# Screening crystals with the cubic Laves structure that contain ruthenium by lattice parameter a

There are 12 crystals with the cubic Laves structure that contain ruthenium to choose from, and the aim is a lattice parameter a of 7.7380 Å, within 0.0400 Å. Each candidate's lattice parameter a is computed separately at the PBE level in VASP.

The mean atomic mass is already known for every candidate and is listed in the following table.

```
candidate	mean atomic mass (u)
Ru2C	71.38
Co2Ru	72.98
Hf2Ru	152.68
Ta2Ru	154.32
Ru2Mo	99.36
NiRu2	86.94
Fe2Ru	70.92
Ti2Ru	65.60
Ru2Sn	106.95
CuRu2	88.56
InRu2	105.65
RuOs2	160.51
```

Which candidate to try is decided with reference to crystals with the cubic Laves structure that contain ruthenium, for which earlier work shows that a higher mean atomic mass is mostly accompanied by a larger lattice parameter a.

The first candidate is InRu2, whose lattice parameter a comes out at 7.3758 Å. This is too low, so a crystal with a higher mean atomic mass is taken next: Hf2Ru, whose mean atomic mass is 152.68 u. It gives 7.7518 Å. This is the crystal that was sought, and the search ends after two runs.